### Determination of the strain along [001] under uniaxial stress yielding a specified density for CsSnI3 (cubic perovskite)

For CsSnI3 (cubic perovskite), the strain along [001] under uniaxial stress that brings the density to 4.26 g/cm³ within 0.01 g/cm³ was sought through calculations with r2SCAN in VASP. Runs are restricted to the settings -1.6, -0.8, 0, +0.8 and +1.6 %.

The search was begun at 0 %, where 4.31 g/cm³ was obtained. The result up to this point was too high. This, together with the fact that stretching a crystal usually lowers its density, led to +1.6 % being calculated next, and 4.26 g/cm³ was obtained. The value agrees with the target of 4.26 g/cm³ within the tolerance, and the search was therefore stopped after two runs.